# Finding the biaxial strain in the (001) plane at which SiGeSn2 (Pmm2) reaches a target density

Question: at which biaxial strain in the (001) plane does the density of SiGeSn2 (Pmm2) reach 5.008 g/cm³, within 0.010 g/cm³? Calculations with PBEsol in VASP answer it. Runs are possible only at -1.5, 0, +1.5 and +3 %.

Starting at 0 %, the calculation returns 5.087 g/cm³. The value so far is too high. Since stretching a crystal usually lowers its density, the next run uses +3 %. It gives 4.933 g/cm³.

A straight line through the last two results puts the target at roughly +1.5 %. At +1.5 %, the nearest setting available, the value is 5.006 g/cm³. The value falls within the tolerance. No further run is needed.

Here are the runs, listed in the order in which they were carried out.

| strain (%) | density (g/cm³) |
|---|---|
| 0 | 5.087 |
| 3 | 4.933 |
| 1.5 | 5.006 |